### Finding the share of Cd replaced by Zn that gives Cd5Se2S3 (Cm) the required density

Target: a density of 4.60 g/cm³ for Cd5Se2S3 (Cm), within 0.02 g/cm³. Setting varied: share of Cd replaced by Zn. Method: PET-OMat-S in UPET. For this question, the choice is limited to 0, 40, 60, 80 and 100 %, since those are the only settings at which runs are possible.

A first calculation at 100 % returns 4.49 g/cm³.
We began at the edge of the range of settings, and the value fell short. The search can only continue on the remaining side, and the next candidate is 60 %, giving 4.71 g/cm³.
The last two runs suggest, by a straight line, a setting of about 80 %. At 80 %, the closest available, the result is 4.61 g/cm³.
That result is close enough to the target, and the search ends.